This section determines which share of Si replaced by Sn brings the lattice parameter c of Si5GeN8 (Pm) to 8.428 Å within 0.050 Å, using PBE in the unnamed code. Calculations are available only at 0, 20, 60, 80 and 100 %.

The initial run is made at 0 % and gives 7.745 Å.

A value that is too low at the extreme setting of the range leaves only one direction open. The search continued with 60 % and obtained 8.458 Å.

The result is close enough to 8.428 Å to lie within the tolerance, so the search stops here.

Interpolation between the runs places the exact value of 8.428 Å at about 57.5 %.